Finding a crystal with a wanted mean nearest-neighbour distance among crystals that contain caesium

Goal of this workflow: among 11 crystals that contain caesium, find one whose mean nearest-neighbour distance is within 0.05 Å of 2.20 Å. The candidates are calculated one at a time in Quantum ESPRESSO at the PBE level. We already have the mean atomic mass of all candidates. Here it is:

```
candidate,structure,mean atomic mass (u)
CsInSO,Pmm2,73.9
CsKNa2,P4/mmm,54.5
Cs2PtCl6,Fm-3m,74.8
Cs2SnPbI6,P4/mmm,135.3
Cs2LiFeF6,P-3m1,44.3
CsBiP2Se6,P2_1,87.8
Cs2BrCl,C2/m,95.3
Cs3NbO8,I-42m,51.6
CsNaNbSe2,P3m1,81.3
Cs2VTlF6,Fm-3m,63.5
Cs6Cl4O,R-3c,86.8
```

Previous results for crystals that contain caesium show mean nearest-neighbour distance mostly increasing with mean atomic mass, so the candidates are chosen with that in mind. Our first calculation is for CsBiP2Se6, with a result of 2.42 Å. That is too high, so we move to a crystal with a lower mean atomic mass: Cs2PtCl6, at 74.8 u. It gives 2.66 Å. With Cs2PtCl6, the result moved away from the target. The mean atomic mass is a useful guide here, but not a complete one. We need to come down, so we try CsKNa2, whose mean atomic mass of 54.5 u is lower. The calculation gives 4.22 Å. For CsKNa2, the value went the wrong way despite the rule of thumb. The mean atomic mass does not tell the whole story. We need to come down, so we try Cs2LiFeF6, whose mean atomic mass of 44.3 u is lower. The calculation gives 2.22 Å. The result lies within the tolerance, which makes this crystal the answer.